We search 12 crystals of space group P4/mmm for a mean nearest-neighbour distance of 1.9247 Å, allowing 0.0400 Å. The mean nearest-neighbour distance of each candidate is computed separately with r2SCAN in the unnamed code.

For every candidate, the mean atomic mass is known beforehand and given below.

| candidate | mean atomic mass (u) |
|---|---|
| Mn2FeNi | 56.1 |
| Mn6NiIrN2 | 60.9 |
| ZrRuN2 | 55.1 |
| Ba2RuPbO6 | 67.9 |
| Ta5CoMo4 | 134.7 |
| Cs2InPBr6 | 89.1 |
| NbCo2Rh | 78.4 |
| Pt5Rh | 179.7 |
| Y2ZnPt | 109.6 |
| Al5RhWMo | 64.7 |
| Ti2GaMo | 65.4 |
| MgHfAl2O6 | 35.3 |

Earlier results for crystals of space group P4/mmm show that those with a higher mean atomic mass mostly have a larger mean nearest-neighbour distance. This guides the choice of candidates.

We begin with Ba2RuPbO6, which gives 2.2013 Å.

Since the value is above the target, we turn to MgHfAl2O6, with a lower mean atomic mass of 35.3 u. It returns 1.9475 Å.

The result is close enough to 1.9247 Å, and this crystal completes the search.